### Finding the pressure that gives Ca2CuSbO4 (P4/mmm) a set density

At which pressure does the density of Ca2CuSbO4 (P4/mmm) come to 5.80 g/cm³, within 0.05 g/cm³? We find out with MACE-MPA-0 in MACE. We restrict the search to the settings we can compute, which are 0, 5, 10, 15 and 20 GPa.

At 0 GPa the calculation gives 4.83 g/cm³. Here pressure raises the density. Our result is too low, so 5 GPa is the sensible next step. It yields 5.11 g/cm³. A straight line through the last two runs reaches the target at about 17.3 GPa. The nearest available setting is 15 GPa. It gives 5.59 g/cm³. Fit a straight line to the last two points. It predicts the target at about 19.4 GPa. At 20 GPa, the nearest setting, we obtain 5.77 g/cm³. This is close enough. We end the search here.

Each run from the steps above has one row in the table. The rows follow the order of the runs.

```
pressure (GPa)  density (g/cm³)
0                          4.83
5                          5.11
15                         5.59
20                         5.77
```